We search 11 crystals of four elements for a crystal whose maximum zone-centre phonon frequency without LO shift is 718 cm⁻¹ to within 20 cm⁻¹. Each candidate is calculated separately with PET-OMat-S, using UPET 0.3.1. The following table collects the mean nearest-neighbour distance of the candidates, as obtained in earlier calculations.

| candidate | mean nearest-neighbour distance (Å) |
|---|---|
| ZrTi2VN4 (P2/m) | 2.1351 |
| Hf2TiTaO8 (Pmmm) | 2.0366 |
| Al6NiRh2Ru3 (Cmmm) | 2.5684 |
| Pd2Pt6Si7Ge (Pm) | 2.4426 |
| Mn2NiAuPb2 (R3m) | 2.6171 |
| LiNb2AgO6 (R32) | 2.0561 |
| Sr2TaVO6 (P4/mmm) | 2.1579 |
| HfFePdSi2 (I-4m2) | 2.4475 |
| ZrPdTe2S2 (P2/m) | 2.6112 |
| VWCl2F6 (Fm-3m) | 2.1891 |
| Zr2TiPtSi4 (Pm) | 2.5395 |

The choice is guided by earlier results for crystals of four elements, in which a larger mean nearest-neighbour distance mostly goes with a lower maximum zone-centre phonon frequency without LO shift.

We start with Sr2TaVO6, which gives 792 cm⁻¹.

The result is too high. Going to a larger mean nearest-neighbour distance leads us to Pd2Pt6Si7Ge (mean nearest-neighbour distance 2.4426 Å), with a result of 401 cm⁻¹.

From a straight line through the two most recent results, the target corresponds to a mean nearest-neighbour distance of about 2.2118 Å. The closest remaining crystal is VWCl2F6 (2.1891 Å), with a result of 722 cm⁻¹.

With this result inside the tolerance, the search stops here, after three runs.